To find which of 10 crystals of space group P-6m2 has a volume per atom of 14.37 Å³, within 0.50 Å³, we run PBE calculations in VASP on one candidate at a time. Each candidate's mean atomic mass is already available:

| candidate | mean atomic mass (u) |
|---|---|
| Zn2N | 48.26 |
| In3B2As | 73.50 |
| LiBe4 | 8.60 |
| NaInCd | 83.41 |
| Ta2NbO2 | 97.36 |
| ZrHfSe4 | 97.60 |
| Nb3B5 | 41.60 |
| LiSc3 | 35.45 |
| Y2Ta2F | 111.74 |
| TiC | 29.94 |

We can use a trend from earlier results: in crystals of space group P-6m2, a higher mean atomic mass usually comes with a larger volume per atom.

Starting with Ta2NbO2, we get a volume per atom of 19.00 Å³. That is too high, so the next crystal should have a lower mean atomic mass: In3B2As, with 73.50 u. It gives 21.11 Å³. The rule of thumb fails for In3B2As: its result moved away from the target. The mean atomic mass is not the whole story, so we go on. Since the value is too high, the next candidate has a lower mean atomic mass: LiSc3 with 35.45 u, giving 23.73 Å³. LiSc3 does not follow the rule of thumb, since its result is further from the target. So mean atomic mass is only a rough guide, and the search continues. Since the value is too high, the next candidate has a lower mean atomic mass: LiBe4 with 8.60 u, giving 14.21 Å³. That matches 14.37 Å³ closely enough, and we have found our crystal.